We want to find the biaxial strain in the (001) plane at which the volume per atom of In3Co (P4_2/mnm) reaches 19.90 Å³, within 0.03 Å³. To answer this, we run calculations with PBEsol in VASP. Our runs are limited to the settings -1.5, -0.75, 0, +0.75 and +1.5 %.

We begin with a run at 0 %, which gives 20.06 Å³. The current value is too high, and stretching a crystal usually gives it more volume. The next setting is therefore −1.5 %. It returns 19.76 Å³. From a linear estimate based on the last two runs, we expect the target near −0.80 %. We run at −0.75 %, the closest available setting, and obtain 19.91 Å³. Since the value is within the tolerance, the search ends.